Finding the strain along [100] under uniaxial stress that gives TiTaC2 (Pmmn) a chosen maximum zone-centre phonon frequency without LO shift

For TiTaC2 (Pmmn), the task is to locate the strain along [100] under uniaxial stress that gives a maximum zone-centre phonon frequency without LO shift of 673 cm⁻¹, with a tolerance of 1 cm⁻¹. The runs are done with MACE-MPA-0 in MACE. It is worth keeping in mind that the runs are limited to a fixed set of settings, namely 0, +0.8, +1.6 and +2.4 %.

Our first run is at +1.6 %. It gives 667 cm⁻¹.

This value lies below the target. One run alone does not tell us in which direction to go, so we try +0.8 % next and obtain 673 cm⁻¹. The result therefore meets the target of 673 cm⁻¹ within the tolerance, and we end the search.